**Which of the crystals that contain strontium has the wanted band gap**

The question is which of these 12 crystals that contain strontium has a band gap of 5.76 eV, within 0.09 eV. The band gap is calculated with B3LYP in the unnamed code, one candidate at a time. These runs start from structures that had already been relaxed with PBEsol. The mean atomic mass is already known for every candidate and is listed below.

| candidate | mean atomic mass (u) |
|---|---|
| Sr4Zr2HfTiO12 (P4/m) | 47.6 |
| BaSrHf2O6 (Fm-3m) | 67.8 |
| SrCaTi2O6 (I-42m) | 31.9 |
| BaSrZrTiO6 (I-4) | 46.0 |
| Sr2ZrGeO6 (Fm-3m) | 43.5 |
| Ba2SrTi3O9 (P4/mmm) | 43.3 |
| Sr2ZrTiO6 (I4/m) | 41.0 |
| Sr2TiGeO6 (Fm-3m) | 39.2 |
| Sr2HfGeO6 (Fm-3m) | 52.2 |
| Sr2ZrHfO6 (P4/mcc) | 54.1 |
| Sr2ZrTiO6 (P4/mcc) | 41.0 |
| BaSrZrTiO6 (P4/n) | 46.0 |

In earlier results for crystals that contain strontium, the mean atomic mass and the band gap mostly rise together. A higher mean atomic mass therefore points to a larger band gap, and that guides the choice.

1. Starting with Sr2ZrTiO6 (P4/mcc), the calculated band gap is 4.35 eV.
2. That is too low, so the next pick has a higher mean atomic mass: Sr2ZrHfO6, with 54.1 u. It gives 5.77 eV.

This is close enough to 5.76 eV, and the search ends here after two runs.